The task is to find, among 13 crystals that contain gallium, a crystal whose maximum zone-centre phonon frequency without LO shift is 205 cm⁻¹, to within 20 cm⁻¹. Each candidate is calculated in turn with PET-OMat-S in UPET. Each candidate's bulk modulus has been calculated before, and the values are summarised below.

```
candidate           bulk modulus (GPa)
VGaPb2O6 (P4/mmm)                152.5
HfZnGa2N4 (I-42m)                152.1
GaIn4Sb3As2 (R3m)                 41.2
GaInBiP (R3m)                     43.9
Ga5BSb5As (Pmm2)                  52.0
Al4GaIn7N12 (P3m1)               140.2
AlGa7Ag4 (Amm2)                   64.3
Mn2GaFeC (P4/mmm)                140.0
Al3GaAu2 (Pmmm)                   80.5
Al2GaCo2Pt (Cmmm)                172.7
AlGaIrRu (P4mm)                  210.7
YScGa2N4 (Pm)                    133.8
Mg2GaCuSe4 (I-42m)                51.7
```

For crystals that contain gallium, a higher bulk modulus has mostly gone together with a higher maximum zone-centre phonon frequency without LO shift in earlier results. We use this to decide which candidate to try.

For the first candidate, AlGaIrRu, the maximum zone-centre phonon frequency without LO shift is 343 cm⁻¹. Too high. Al2GaCo2Pt, with a lower bulk modulus of 172.7 GPa, comes next. It yields 366 cm⁻¹. With Al2GaCo2Pt, the value moved away from the target rather than towards it. The bulk modulus alone does not decide the outcome, so the search goes on. Being above the target, the result points to a crystal with a lower bulk modulus. For YScGa2N4, with 133.8 GPa, the calculation gives 655 cm⁻¹. Contrary to the rule of thumb, YScGa2N4 takes us further from the target. This shows that the bulk modulus is not the only thing that matters, and we go on. To bring the result down, GaIn4Sb3As2 was tried, having a lower bulk modulus of 41.2 GPa. It gives 203 cm⁻¹. With this result the search ends: this crystal is the one that was looked for.